# Tuning the minimum direct gap of MgSn5O6 (Cm) by pressure

This experiment determines, with HSE06@PBE in GPAW, the pressure at which MgSn5O6 (Cm) has a minimum direct gap within 0.090 eV of 1.679 eV. Geometries were taken from a prior relaxation with r2SCAN+D3(BJ). The protocol allows calculations at 0, 3, 6 and 9 GPa and at no intermediate or further settings.

Run 1, at 0 GPa, gives 1.884 eV. The first run used an end setting of the range and its result was too high, so only settings on one side remain. The next is 3 GPa, which gives 1.447 eV. At this point the search stops without success. The results for the adjacent settings 0 GPa and 3 GPa lie on either side of the target of 1.679 eV, but neither is within the tolerance. Setting 0 GPa is the closer, with 1.884 eV. Drawing a straight line between the two results gives about 1.4 GPa for the target.